### Search over biaxial strain in the (100) plane for a target minimum direct gap of WMoSe3S (Cm)

The aim was to find the biaxial strain in the (100) plane at which the minimum direct gap of WMoSe3S (Cm) reached 1.098 eV, within 0.009 eV. This was determined by calculations with PBE+D3(BJ) in VASP 6.6.1. The calculations were restricted to -2.4, -1.6, -0.8 and 0 %, and no other settings were available.

The initial setting was -0.8 %, for which 1.119 eV was obtained. Being too high, the result called for a second run, since one run alone did not indicate the direction. At -2.4 %, the value was 1.030 eV. The target lay between the results at -2.4 % and -0.8 %, so the next run was made at -1.6 %, between the two. It gave 1.076 eV. Although the settings -1.6 % and -0.8 % were neighbours whose results enclosed the target of 1.098 eV, neither result fell within the tolerance. The nearest value, 1.119 eV, came from -0.8 %. A linear estimate between the two put the target at about -1.19 %.